The question is at which pressure the lattice parameter a of Mg3Zn2Cd3S8 (C2/m) comes to 24.4735 Å to within 0.0300 Å. It is answered by calculations with PBE in VASP. No setting other than 0, 1.5, 3, 4.5 and 6 GPa can be used in the runs.

At 0 GPa the first result is 24.6467 Å.

The current result is too high. It is known that pressure usually shortens the lattice parameters, so the search moves to 1.5 GPa, where the value is 24.4889 Å.

The value is within the tolerance, which ends the search after two runs.